**Matching a desired volume per atom across crystals that contain sulfur**

Which of 12 crystals that contain sulfur has a volume per atom of 15.372 Å³, within 0.500 Å³? The volume per atom is determined for one candidate at a time with MACE using MACE-MPA-0.

Each candidate's mean atomic mass, known from the outset, is collected in the table that follows.

```
candidate  structure  mean atomic mass (u)
LiAgB2S4         I-4                 33.08
NiCuRh4S8      F-43m                 56.45
Bi4TeSO4      P4/mmm                105.96
PdS         P4_2/mmc                 69.24
Ge5Se3S2        C2/m                 66.42
Tl3SbS3          R3m                118.73
ZrSiGe2S8       Immm                 43.42
ZrTiSeS3        Amm2                 52.37
Bi4TeSO4      P4/nmm                105.96
SnPb3TeS3     P4/mmm                120.51
MnCu2SiS4     Pmn2_1                 42.29
Mg6ZnCdS8       Cmmm                 36.26
```

Earlier results for crystals that contain sulfur point to a common trend: where the mean atomic mass is higher, the volume per atom is mostly larger as well. This relation guided the choice of candidates.

1. The first calculation, for Bi4TeSO4 (P4/mmm), returns 19.297 Å³.
2. The value lies above the target, which points to a candidate whose mean atomic mass is lower. For PdS, with 69.24 u, the result is 19.340 Å³.
3. Against expectation, PdS takes the search further from the target, showing that the mean atomic mass does not account for everything. Because the last value is too high, MnCu2SiS4 is chosen next for its lower mean atomic mass of 42.29 u, yielding 18.764 Å³.
4. Too high a result leads next to LiAgB2S4, whose mean atomic mass of 33.08 u is lower, and the calculation gives 15.488 Å³.

As this result meets the target within the tolerance, this crystal is the one being looked for, and the search was complete after four runs.